This section identifies which of 8 crystals that contain iodine reaches a formation energy of −1.043 eV/atom to within 0.060 eV/atom. Each candidate is calculated in turn with PBEsol in VASP.

For each candidate, the mean nearest-neighbour distance from earlier calculations is given below.

```
candidate    structure  mean nearest-neighbour distance (Å)
Ca3AsI3          Pm-3m                                 3.07
Rb2Au2I3Cl3         P1                                 2.62
CsSnI2Br        P4/mmm                                 3.23
RbGeI2Br            Cm                                 2.87
Ag6ICl5           Cmmm                                 2.68
Cu3Sn2IN           R3m                                 2.18
SrZnAsI           Pmm2                                 2.72
Hg4CI4          I4/mmm                                 2.77
```

For crystals that contain iodine, earlier results indicate that the formation energy is mostly lower where the mean nearest-neighbour distance is larger. This trend guides the search.

As the first candidate, Hg4CI4 has a formation energy of 0.369 eV/atom.

The value is too high. We therefore turn to CsSnI2Br, whose mean nearest-neighbour distance is larger at 3.23 Å, and obtain −1.182 eV/atom.

Linear estimation from the last two results points to a mean nearest-neighbour distance of about 3.19 Å. We take Ca3AsI3, whose mean nearest-neighbour distance of 3.07 Å is the closest available, and obtain −1.585 eV/atom.

The value for Ca3AsI3 lies further from the target than expected from the mean nearest-neighbour distance. This shows that the mean nearest-neighbour distance is not all that counts. The search proceeds. Being below the target, the result calls for a smaller mean nearest-neighbour distance. The next candidate, RbGeI2Br at 2.87 Å, gives −1.032 eV/atom.

This crystal meets the target, and no further candidates are examined.